This section searches 12 crystals that contain lead for an effective electron mass of 0.29 mₑ within 0.02 mₑ. Each candidate is calculated in turn with r2SCAN in VASP.

Earlier calculations give the band gap of each candidate, as the following table lists.

| candidate | band gap (eV) |
|---|---|
| HgPbSe2 (I4/mcm) | 0.383 |
| NiWPb2O6 (Fm-3m) | 2.468 |
| K4PbTe3 (I4/mcm) | 1.383 |
| HgPbS2 (P-4m2) | 0.728 |
| BaPbS2 (P2_1/c) | 1.934 |
| BaZr2PbO6 (Cmcm) | 3.483 |
| Ba2SnPbS4 (P2_1) | 1.827 |
| MgPb2TeO6 (Fm-3m) | 3.315 |
| HgPb3Te4 (R3m) | 0.696 |
| SnPbBi2Cl2O4 (Amm2) | 1.862 |
| K2SnPbCl6 (P4/mmm) | 1.491 |
| CdPbSeS (I-4m2) | 0.310 |

The choice follows a trend from earlier results for crystals that contain lead: where the band gap is larger, the effective electron mass is mostly larger as well.

The first candidate is HgPbSe2, and its effective electron mass comes out as 0.24 mₑ.

To bring the result up, we take a crystal with a larger band gap, namely HgPbS2 at 0.728 eV. Its result is 0.28 mₑ.

The result matches the target within the tolerance, which identifies this crystal as the one sought.